Crystals of space group P3m1 with a chosen mean nearest-neighbour distance

The task is to find, among 11 crystals of space group P3m1, one with a mean nearest-neighbour distance of 2.5428 Å, within 0.0200 Å. Candidates are calculated one by one with LDA in VASP 6.6.1.

The table gives the mean atomic mass, known for all candidates.

| candidate | mean atomic mass (u) |
|---|---|
| Al2Ga4Sb3As3 | 76.9 |
| Pt2TeSe2S | 118.0 |
| HfTiTaN3 | 74.9 |
| Ti3SnO8 | 32.5 |
| Hf3SnO8 | 65.2 |
| Zr2Cr2SiC3 | 43.8 |
| YGaBiN3 | 68.3 |
| Si5Ge4Sn3C4 | 52.2 |
| Ga8As7P | 69.6 |
| ZnCuO2 | 40.2 |
| GdScO3 | 50.0 |

In crystals of space group P3m1, the mean nearest-neighbour distance is mostly larger where the mean atomic mass is higher. Earlier results show this, and we use it to choose. Start with Zr2Cr2SiC3. Result: 2.1718 Å. Too low. Next comes a crystal with a higher mean atomic mass, Al2Ga4Sb3As3 (76.9 u). Result: 2.4941 Å. Since the result is too low, the next candidate has a higher mean atomic mass. This is Pt2TeSe2S, with 118.0 u. Its result: 2.5393 Å. This is the crystal that was sought.